### Locating a crystal with a given formation energy among crystals that contain lithium

Among 12 crystals that contain lithium, which one has a formation energy of −0.5354 eV/atom, to within 0.0900 eV/atom? Each candidate is calculated in turn with r2SCAN, using VASP. Earlier calculations give the mean nearest-neighbour distance of each candidate, as listed in the table below.

| candidate | structure | mean nearest-neighbour distance (Å) |
|---|---|---|
| LiIr6P4 | P-6m2 | 2.384 |
| Li3In2 | R-3m | 2.833 |
| Rb2LiVS4 | Fddd | 2.502 |
| LiAsSe2 | R-3m | 2.720 |
| NaLiTa2S6 | Amm2 | 2.341 |
| Li2TiO3 | C2/c | 1.983 |
| Li6WO6 | R-3 | 1.905 |
| LiVPO5 | Aem2 | 1.616 |
| Li3ScCl4F2 | I4/mmm | 2.164 |
| LiAgCl2 | R-3m | 2.629 |
| LiBi | R-3m | 3.056 |
| LiAuCl2 | R-3m | 2.628 |

To guide the choice, we rely on earlier results for crystals that contain lithium: where the mean nearest-neighbour distance is larger, the formation energy is mostly higher as well.

First, Li3ScCl4F2 is calculated, giving a formation energy of −2.5796 eV/atom. The result is below the target, so we move to a crystal with a larger mean nearest-neighbour distance. We choose LiBi (3.056 Å), which gives −0.3734 eV/atom. From a straight line through the two most recent results, we need a mean nearest-neighbour distance of about 2.991 Å. Li3In2, with 2.833 Å, is the closest of the remaining candidates and gives −0.3930 eV/atom. This is too high, so the next candidate should have a smaller mean nearest-neighbour distance: LiAgCl2, with 2.629 Å. It gives −1.3307 eV/atom. A linear estimate from the last two results suggests a mean nearest-neighbour distance of about 2.802 Å. Among those left, LiAsSe2 is nearest, with 2.720 Å. Its result is −0.5842 eV/atom. That matches the target of −0.5354 eV/atom within the tolerance, and the search is complete after five runs.